**Selecting among crystals of space group P1 by band gap**

Among 9 crystals of space group P1, one with a band gap of 1.96 eV, within 0.20 eV, is wanted. Calculations with GLLB-SC in GPAW 26.7.0 treat one candidate at a time. A separate relaxation with PBEsol supplied the crystal structures. For each candidate, the mean atomic mass is known in advance, as listed below.

| candidate | mean atomic mass (u) |
|---|---|
| BaPb2As2O8 | 63.8 |
| ZnCdHg10Te12 | 154.8 |
| Mg3ZnSi4As8 | 53.1 |
| ZrTiSi2O8 | 26.9 |
| Mg3ZnSi4P8 | 31.2 |
| ZrHf2Si3N8 | 46.0 |
| TiSi2GeN4O2 | 26.5 |
| Mg3ZnSi4N8 | 22.7 |
| AlIn3AsP3 | 67.4 |

Among crystals of space group P1, a higher mean atomic mass has in earlier results mostly gone together with a smaller band gap. The search draws on this tendency.

A first calculation for ZrTiSi2O8 gives a band gap of 6.85 eV. The result exceeds the target. We therefore turn to ZnCdHg10Te12, whose mean atomic mass of 154.8 u is higher. Its value is 0.66 eV. This is too low, so a crystal with a lower mean atomic mass comes next. It is AlIn3AsP3, with a mean atomic mass of 67.4 u, and it gives 1.89 eV. With this result the target is met within the tolerance. This crystal is the answer, and the search took three runs.